Which of 11 crystals that contain selenium has an effective hole mass of 1.4 mₑ, within 0.1 mₑ? The effective hole mass is calculated for one candidate at a time, with PBE+D3(BJ) in the unnamed code. From earlier calculations, we already have the band gap for each candidate:

| candidate | band gap (eV) |
|---|---|
| GaInSe2 (P6_3mc) | 0.41 |
| WTeSe (P-6m2) | 0.73 |
| Al2SeS2 (P-3m1) | 0.47 |
| Al2GaIn3Se6 (Cm) | 1.03 |
| In4SeS3 (R3m) | 0.55 |
| MoSe2 (R3m) | 0.74 |
| W4Te3Se5 (Cm) | 0.81 |
| WMo3SeS7 (P3m1) | 0.55 |
| Y2SeS2 (P-3m1) | 1.49 |
| W2TeSe3 (P-6m2) | 0.64 |
| Al3Ga5Te2Se3S3 (P3m1) | 0.64 |

We can use a trend here. Earlier results for crystals that contain selenium show that the effective hole mass is mostly larger where the band gap is larger. This points to the next candidate. The search begins with Al2GaIn3Se6. It gives 0.3 mₑ. The value is below the target. Next is Y2SeS2, with a larger band gap of 1.49 eV. It gives 1.4 mₑ. It meets the tolerance. This crystal is the answer, found after two runs.